### Screening of crystals of three elements for a given maximum zone-centre phonon frequency without LO shift

Among 11 crystals of three elements, we seek one with a maximum zone-centre phonon frequency without LO shift of 165.38 cm⁻¹ within 30.00 cm⁻¹. The calculations use PET-OMat-S as implemented in UPET, one candidate at a time. The mean atomic mass is already known for every candidate, as listed below.

| candidate | mean atomic mass (u) |
|---|---|
| NdCoB2 (Pmn2_1) | 56.2 |
| Cr3Mo3Pb2 (R32) | 107.3 |
| NiPtRh2 (P3m1) | 114.9 |
| WMo7N8 (P3m1) | 60.5 |
| Ti2NiMo (P4/mmm) | 62.6 |
| ZrTiH2 (Pmm2) | 35.3 |
| Mg3CdO4 (P3m1) | 31.2 |
| Na2SnPb (P6_3/mmc) | 93.0 |
| CsPbF3 (cubic perovskite) | 79.4 |
| Be3BiP (Pmm2) | 53.4 |
| Nb3V2N5 (I4/mmm) | 45.1 |

The choice of candidates follows a trend in earlier results for crystals of three elements. There, a higher mean atomic mass mostly comes with a lower maximum zone-centre phonon frequency without LO shift.

Our first candidate, WMo7N8, yields 604.41 cm⁻¹.

The result is too high. We therefore pick a crystal with a higher mean atomic mass: Na2SnPb, at 93.0 u. It gives 163.35 cm⁻¹.

This lies within the tolerance, so this crystal is the one looked for.